Selecting from crystals of space group P4/mmm by mean nearest-neighbour distance

PBE calculations in VASP 6.6.1, one candidate at a time, are used to find which of 10 crystals of space group P4/mmm has a mean nearest-neighbour distance of 2.70 Å to within 0.02 Å. The mean atomic mass is already known for every candidate:

| candidate | mean atomic mass (u) |
|---|---|
| LiAgO | 43.6 |
| Cs2ZrI2F4 | 76.3 |
| Fe7Ni | 56.2 |
| NbCo6Mo | 67.8 |
| TaFeSn2O6 | 57.0 |
| ZnFeCo2 | 59.8 |
| Al10Ni3Rh2 | 43.4 |
| Sr2LiCBr | 54.8 |
| Fe2Pd9Pt | 105.4 |
| NaTiNb2O6 | 35.3 |

Among crystals of space group P4/mmm, a higher mean atomic mass has mostly gone with a larger mean nearest-neighbour distance in earlier results. The search uses this to pick candidates.

Run 1, LiAgO: 2.10 Å. Below target. Next is Fe2Pd9Pt, with a higher mean atomic mass of 105.4 u: 2.72 Å. The result is close enough to 2.70 Å, and the search ends with this crystal.